# Which of the crystals that contain sodium has the wanted transverse speed of sound

A transverse speed of sound of 1.57 km/s, within 0.07 km/s, is sought among 9 crystals that contain sodium. The transverse speed of sound of each candidate is obtained separately from a SevenNet-0 calculation in SevenNet. The table below lists the mean nearest-neighbour distance for each candidate, taken from earlier calculations.

```
candidate      structure  mean nearest-neighbour distance (Å)
NaAgSn          P6_3/mmc                                2.957
NaInF4              R-3m                                2.205
Na6BiAs            P-6m2                                3.044
Na2Sn2O3            R-3m                                2.281
KNaGa2O4             P-1                                2.148
Na2V3Cl8            R-3m                                2.555
NaLiAl2Si4O12         C2                                1.711
NaLiH4Cl2O2         Cmcm                                1.477
CsNaBeF4            P6_3                                1.881
```

Earlier results for crystals that contain sodium point to a tendency for the transverse speed of sound to be lower when the mean nearest-neighbour distance is larger, and the search makes use of this.

Starting with Na2V3Cl8, the calculation gives 1.70 km/s.

Since the result lies above the target, the next candidate should have a larger mean nearest-neighbour distance. The crystal NaAgSn, with 2.957 Å, gives 1.61 km/s.

The result lies within the allowed deviation from the target, and this crystal ends the search.